The question for BaSrTi2O6 (Amm2) is at which biaxial strain in the (001) plane its maximum zone-centre phonon frequency without LO shift reaches 740.2 cm⁻¹, within 7.0 cm⁻¹. We are answering it with r2SCAN calculations in the unnamed plane-wave code. Only -2.4, -1.2, 0, +1.2 and +2.4 % are open to us as settings for the runs.

Starting from 0 %, we get 722.0 cm⁻¹. That is too low, and one run doesn't tell us which way to go, so we tried -2.4 % next. It gives 796.4 cm⁻¹. Between -2.4 % and 0 % the value crosses the target, so -1.2 % was next. It gives 758.6 cm⁻¹. The search ends without a match. The target of 740.2 cm⁻¹ falls between the results for -1.2 % and 0 %, two neighbouring settings, yet both miss the tolerance. 0 % comes closest at 722.0 cm⁻¹, and interpolating linearly puts the target at roughly -0.6 %.